Finding the biaxial strain in the (0001) plane that gives Ga4Se3S (P3m1) the wanted volume per atom

The question is at which biaxial strain in the (0001) plane the volume per atom of Ga4Se3S (P3m1) reaches 22.130 Å³, within 0.080 Å³. I answered it with r2SCAN+D3(BJ) calculations in VASP 6.6.1. For reference, the setup only allows runs at -4.5, -3, -1.5 and 0 %.

The first setting tried is 0 %, which gives 23.730 Å³.

The value so far is too high. Since stretching a crystal usually gives it more volume, the next setting to try is -3 %, which gave 22.666 Å³.

A straight line through the last two runs hits the target at about -4.5 %. The nearest setting available is -4.5 %, which gives 22.145 Å³.

Good enough, as it's inside the tolerance, and the search ends there.